The aim of this search is to identify, among 9 crystals of space group P3_121, one whose minimum optical phonon frequency equals 113 cm⁻¹ to within 3 cm⁻¹. Each candidate was calculated individually with VASP at the PBE level.

Known values of mean atomic mass for the candidates are collected in the table below.

| candidate | mean atomic mass (u) |
|---|---|
| GeO2 | 35 |
| S | 32 |
| BeF2 | 16 |
| BeH2 | 4 |
| BeBr2 | 56 |
| BeCl2 | 27 |
| Te | 128 |
| SiO2 | 20 |
| SnO2 | 50 |

Previous results for crystals of space group P3_121 show a general tendency for the minimum optical phonon frequency to be lower when the mean atomic mass is higher, and candidates were chosen with this in mind.

The first candidate is SnO2, for which the minimum optical phonon frequency comes out at 94 cm⁻¹. As the result falls short of the target, we turned to GeO2, whose mean atomic mass is lower (35 u). The calculated value is 112 cm⁻¹. This crystal is therefore the one sought, and the search ends here.